The aim is to identify which of 13 crystals that contain boron has a bulk modulus of 166.6 GPa, within 8.0 GPa. The bulk modulus is calculated for one candidate at a time with PET-OMat-S in UPET. The following values of volume per atom were taken from earlier calculations on the candidates.

| candidate | volume per atom (Å³) |
|---|---|
| FeCoNi4B6 (Cm) | 7.954 |
| Al3GaB2Sb6 (P31m) | 25.975 |
| La2Pt3Ru3B4 (P6/mmm) | 14.200 |
| ScBBi2O6 (R3) | 14.440 |
| Sc3CoBC3 (Cm) | 11.548 |
| Al5B2N7 (R3m) | 9.353 |
| Al2GaBN4 (Aem2) | 9.582 |
| Mg2ReB6 (P6/mmm) | 9.188 |
| Sc3B5P8 (Pm) | 15.039 |
| ZnRuB4 (Pmm2) | 9.237 |
| GaBPN (Pmn2_1) | 11.905 |
| MnFe2NiB2 (Fmm2) | 9.145 |
| Fe2CoNiB4 (Pmc2_1) | 7.901 |

The choice of candidates is guided by earlier results for crystals that contain boron, in which a larger volume per atom mostly goes with a lower bulk modulus. Starting with ScBBi2O6, a value of 68.2 GPa was obtained. As the last result is too low, Fe2CoNiB4, with a smaller volume per atom (7.901 Å³), was calculated next and gave 269.6 GPa. A linear estimate from the last two points places the target near a volume per atom of 11.245 Å³. The closest remaining candidate is Sc3CoBC3, at 11.548 Å³, which yielded 164.1 GPa. The result lies within the tolerance, and the crystal is taken as the one that was looked for.